This example searches 17 crystals that contain tantalum for a Young's modulus of 294 GPa, within 10 GPa. Using UPET with PET-OMAD-S, we calculate the candidates one by one.

We begin with what is already known. Earlier calculations provide the volume per atom for every candidate, and these values are collected here.

```
candidate    structure  volume per atom (Å³)
TiTaNb2           Pmmm                  17.2
Ta2NbMoP4         Pmm2                  15.1
TaW              Fd-3m                  16.5
TaInC2          P6_3mc                  15.1
TaNb2VAs2P2       Pmm2                  15.7
YScTa2O8            P2                  12.0
ScTa2NbRe2          Cm                  17.6
Ta2Nb2C3N         Cmm2                  11.1
TiTaNbCN2           Pm                  11.1
TaMoN           P4/nmm                  12.1
ZrTa2N3          P-62m                  11.6
TaWMoP3           P3m1                  14.6
TaWCN             P31m                  10.5
TaWMoN3           P3m1                  10.2
TaNbWP3             Cm                  15.0
Hf3Ta2Nb2N7        R3m                  10.8
HfTa2MoC4         Pmm2                  11.0
```

Earlier results for crystals that contain tantalum show that those with a larger volume per atom mostly have a lower Young's modulus, and this guides the choice of candidates.

1. We begin with TaInC2. Its Young's modulus comes out as 120 GPa.
2. That is too low, so the next candidate should have a smaller volume per atom: ZrTa2N3, at 11.6 Å³. It gives 407 GPa.
3. Too high. TaWMoP3, with a larger volume per atom of 14.6 Å³, comes next. It yields 296 GPa.

This crystal therefore meets the target, and the search stops after three runs.